To pin down the biaxial strain in the (001) plane at which GeO2 (rutile) had a minimum direct gap of 1.334 eV, within 0.006 eV, a series of optB86b-vdW runs was made in VASP. Only a fixed set of settings was available for the simulations: 0, +0.5, +1 and +1.5 %.

The search began at 0 %, which gave 1.460 eV.
The first run had used the setting at one end of the range, and its value came out too high. That left only settings on one side, so the next run used +0.5 %, which gave 1.414 eV.
Drawing a straight line through the two latest results suggested about +1.37 %. The nearest setting, +1.5 %, gave 1.335 eV.
That settled it. The result lay within the tolerance, and three runs had been enough.